Finding the biaxial strain in the (001) plane that gives SnSiO4 (Cmmm) a target volume per atom

The goal is the biaxial strain in the (001) plane that brings the volume per atom of SnSiO4 (Cmmm) to 10.397 Å³, within 0.020 Å³. We calculate with rigid-ion Morse in LAMMPS. The data set contains runs at 0, +0.8, +1.6 and +2.4 % only.

A first run at 0 % returns 10.081 Å³. Because the value is too low and stretching a crystal usually gives it more volume, the search chooses +1.6 % next. That run returns 10.288 Å³. A linear estimate from the last two runs puts the target near +2.44 %. We run at +2.4 %, the closest setting available, and obtain 10.396 Å³. This lies within the tolerance, so the search stops.